# Adjustment of strain along [010] under uniaxial stress to set the minimum direct gap of Bi2S3 (Pnma)

The aim was to find the strain along [010] under uniaxial stress at which the minimum direct gap of Bi2S3 (Pnma) reached 1.183 eV, within 0.007 eV. This was answered with PBE+D3(BJ) calculations in GPAW 26.7.0. Runs were possible only at the following settings: -2, -1, 0, +1 and +2 %.

The first run, at 0 %, gave 1.262 eV. Too high so far. One run alone could not show the direction, and a second was made at +1 %, with 1.228 eV.

From the last two runs, a linear estimate pointed to about +2.3 %. At +2 %, the nearest setting available, the result was 1.183 eV. The value lay within the tolerance, which ended the search.